At what pressure does the basal-plane lattice thermal conductivity at 300 K of CdCl2 (R-3m) come to 3.40 W/(m K)? A result within 0.06 W/(m K) is accepted, and each run is made with PBE+D3(BJ) in Quantum ESPRESSO 7.5. Only a limited set of settings is available for the calculations, namely 0, 1.5, 3 and 6 GPa.

The first run, at 0 GPa, gives 2.98 W/(m K). The value from the first run, made at a limiting setting, is too low. The search is thus confined to one side, and 3 GPa is tried next, giving 3.84 W/(m K). If the last two points are joined by a straight line, the target is met at roughly 1.5 GPa. At 1.5 GPa, the nearest setting that can be used, the result is 3.42 W/(m K). This is within the tolerance, and the search is ended.